Selecting among crystals that contain zinc by band gap

To find a crystal with a band gap of 2.8 eV within 0.1 eV among 13 crystals that contain zinc, candidates are calculated one after another with PBE in GPAW. Structural relaxation preceded these calculations and used PBEsol.

The search can draw on the mean atomic mass, which is known for every candidate:

```
candidate           mean atomic mass (u)
ZnSO4 (F-43m)                       26.9
Na2ZnGeO4 (C222_1)                  31.0
Mg3Zn2Se5 (C2/m)                    59.9
Zn4TeSeS2 (I-42m)                   66.5
ZnBe3O4 (Pm)                        19.6
ZnPbAsI (Pmm2)                     118.6
ZnHgSeS (P3m1)                      94.3
Zn2Cd3TeSeS3 (P1)                   77.1
ZnIn2Se4 (Aem2)                     87.3
Hf2ZnCuSi4 (P-4m2)                  74.8
Zn2SO (P3m1)                        44.7
ZnCr4FeS8 (F-43m)                   41.8
Zn3CdTe2S2 (Cmm2)                   78.5
```

The choice is guided by earlier results for crystals that contain zinc: in these, a higher mean atomic mass mostly comes with a smaller band gap.

First, ZnPbAsI is calculated, giving a band gap of 0.0 eV.

With the result below the target, the search moves to a lower mean atomic mass and takes Mg3Zn2Se5 (59.9 u), which gives 0.4 eV.

This is too low, so a crystal with a lower mean atomic mass is next: ZnBe3O4, with 19.6 u. It gives 3.7 eV.

Joining the last two points by a straight line gives about 30.6 u as the mean atomic mass for the target. Among those left, Na2ZnGeO4 at 31.0 u is nearest, with a result of 2.7 eV.

This crystal is the one sought, which ends the search after four runs.